Which of 11 films with (11-20) faces reaches an electron affinity of 4.22 eV, to within 0.06 eV? Candidates are calculated in turn with optB86b-vdW in VASP. Before these calculations, the geometries were relaxed with PBEsol. The table below lists the band gap of every candidate, taken from earlier calculations.

\begin{tabular}{lrrr}
\hline
candidate & crystal structure & film & band gap (eV) \\
\hline
HgCdTe2(11-20) & P3m1 & 9.2 Å & 1.1 \\
SiGeSn(11-20) & P3m1 & 8.3 Å, H-capped & 1.0 \\
SnGeSiC(11-20) & R3m & 3.7 Å & 0.8 \\
Zn7Al7P5S7N2(11-20) & – & 13 Å, N at the surface & 1.7 \\
SiGeSn2(11-20) & R3m & 4.3 Å, H-capped & 1.7 \\
MnTe(11-20) & wurtzite & 4.4 Å & 0.3 \\
Zn7Al7Sb2P5S7(11-20) & – & 13 Å, Sb at the surface & 1.5 \\
Sn2SeS(11-20) & R-3m & 4.1 Å & 1.2 \\
GaInAsN(11-20) & P3m1 & 5.6 Å & 0.4 \\
GaAgBrN(11-20) & R3m & 10.0 Å & 0.7 \\
CaCuP(11-20) & P6\_3/mmc & 8.0 Å & 0.7 \\
\hline
\end{tabular}

Among films with (11-20) faces, a larger band gap mostly goes with a smaller electron affinity, according to earlier results. The search uses this trend to pick the next candidate. First, MnTe(11-20) is calculated, giving an electron affinity of 4.58 eV. Since the result exceeds the target, the next choice is GaInAsN(11-20), whose band gap of 0.4 eV is larger. It yields 4.81 eV. GaInAsN(11-20) does not follow the rule of thumb, since its result lies further from the target. Factors besides the band gap play a part, and the search continues. The next candidate, SnGeSiC(11-20), has a larger band gap of 0.8 eV, chosen because the last result was too high. Its result is 4.19 eV. This crystal is the one sought, which ends the search after three runs.